Among 14 crystals that contain nitrogen, one is sought whose band gap equals 3.32 eV within 0.10 eV. The candidates are calculated one after the other with PBE+D3 in SIESTA. Earlier calculations give the following values of mean nearest-neighbour distance for the candidates.

| candidate | structure | mean nearest-neighbour distance (Å) |
|---|---|---|
| GaAgBrN | R3m | 2.183 |
| LiH2N | I-4 | 1.303 |
| BaSrH3NO6 | P-6 | 1.370 |
| Ga3In2N5 | C2 | 2.014 |
| Mg3CdI2N2 | Cmm2 | 2.288 |
| MgZnNF | P-6m2 | 2.054 |
| AlN | zinc blende | 1.901 |
| AlIn2N3 | I-4m2 | 2.055 |
| MgSiN2 | R3m | 1.794 |
| AlGaIn2N4 | Cm | 1.992 |
| MgZnIN | R3m | 2.410 |
| Ba2H3Se6N | P-62m | 1.942 |
| Ge3Sn3N8 | R3 | 1.938 |
| Zn2SiSnN4 | Pc | 1.902 |

The choice is guided by earlier results for crystals that contain nitrogen: where the mean nearest-neighbour distance is larger, the band gap mostly takes a smaller value.

The search begins with AlIn2N3. Its band gap is calculated to be 0.54 eV. The result lies below the target. The next choice is therefore LiH2N, whose mean nearest-neighbour distance of 1.303 Å is smaller. Its result is 3.36 eV. The result matches the target of 3.32 eV within the tolerance, so this crystal is the one looked for, found after two runs.